This entry searches 12 crystals of space group I4/mmm that contain oxygen for one with a volume per atom of 12.61 Å³, allowing 0.10 Å³. I calculate candidates in turn with PBE+U, using VASP. Each candidate's mean atomic mass is already available and appears in the table below.

| candidate | mean atomic mass (u) |
|---|---|
| VIn6Ge2O9 | 57.17 |
| Li2LaV2O7 | 30.56 |
| Sr2FeSb2O6 | 51.87 |
| Sr5Fe2WO10 | 49.65 |
| Ba2SrCr2O7 | 48.19 |
| CdCo6O8 | 39.60 |
| NaCr2IO6 | 34.99 |
| Rb2Gd2Ti3O10 | 46.41 |
| CaNb2Ni2O7 | 37.94 |
| Ba2FeReO6 | 61.27 |
| Y2V3Ag2O10 | 41.55 |
| La2V3Cu2O10 | 42.22 |

For crystals of space group I4/mmm that contain oxygen, earlier results suggest that a higher mean atomic mass mostly goes with a larger volume per atom, and the choice of candidates follows this.

1. The first candidate is Ba2FeReO6, and its volume per atom comes out as 13.82 Å³.
2. Since the value is too high, a lower mean atomic mass is needed. Sr2FeSb2O6 has 51.87 u and gives 15.07 Å³.
3. The result for Sr2FeSb2O6 moved away from the target, against the rule of thumb, so mean atomic mass is not all that matters. The search continues. Since the value is too high, a lower mean atomic mass is needed. NaCr2IO6 has 34.99 u and gives 12.64 Å³.

The target is met by NaCr2IO6, with 12.64 Å³, after three runs in all.